**Finding the strain along [001] under uniaxial stress at which KLiTe (P4/nmm) has a given minimum direct gap**

Find the strain along [001] under uniaxial stress for which the minimum direct gap of KLiTe (P4/nmm) equals 3.18 eV, within 0.01 eV. The calculations use HSE06 and run in PySCF. All structures were first relaxed. This was done with PBEsol. The allowed settings are -1, 0, +1 and +2 %. We cannot run a calculation at any other setting.

The first run is at 0 %. It gives 3.26 eV.

This is too high. One run does not show which way to go. So a second run is made at +2 %. It gives 3.18 eV.

The target of 3.18 eV is reached within the tolerance. The search ends after two runs.